I want to find the thickness of a film with (010) faces at which FeCoNi (Imm2) has a net spin moment per atom of 1.73 μB, to within 0.01 μB. The runs use PBEsol in VASP. The calculations can be set up at 3.5, 5.3, 7 and 8.8 Å, and at no other settings.

Starting at 8.8 Å, the calculation gives 1.68 μB. The value from the first run, taken at an end of the range, was too low. The settings left to try all lie on the same side of it. Of these, 5.3 Å is next, with a result of 1.73 μB. That is close enough to the target of 1.73 μB, and the search stops after two runs.